This record covers a search among 11 films with (111) faces for a surface energy of 1.1 J/m² within 0.1 J/m². The surface energy of each candidate was calculated individually, using PET-OMat-S in UPET 0.3.1. The mean nearest-neighbour distance of each candidate was already known from earlier calculations and is listed below.

```
candidate,crystal structure,film,mean nearest-neighbour distance (Å)
Cu(111),fcc,4.1 Å,2.5446
NbZn3(111),Cu3Au type,6.8 Å,2.7097
Be2B(111),antifluorite,13.2 Å,1.9529
CdPt3(111),Cu3Au type,11.5 Å,2.8185
La3In(111),Cu3Au type,5.9 Å,3.3568
Ag3Pd(111),Cu3Au type,4.7 Å,2.7972
Ni3Si(111),Cu3Au type,8.0 Å,2.4436
CuAu3(111),Cu3Au type,6.9 Å,2.7951
Ni3Cu(111),Cu3Au type,6.0 Å,2.4666
Ni(111),fcc,12.2 Å,2.4647
NiSi2(111),fluorite,9.4 Å,2.3293
```

The choice was guided by earlier results for films with (111) faces, among which a larger mean nearest-neighbour distance mostly went with a lower surface energy.

Ni3Cu(111) was calculated first. Its surface energy came out at 1.9 J/m². The value was above the target. CdPt3(111) followed, with a larger mean nearest-neighbour distance of 2.8185 Å, and yielded 1.1 J/m². This crystal fulfilled the target, 1.1 J/m², and the search ended after two runs.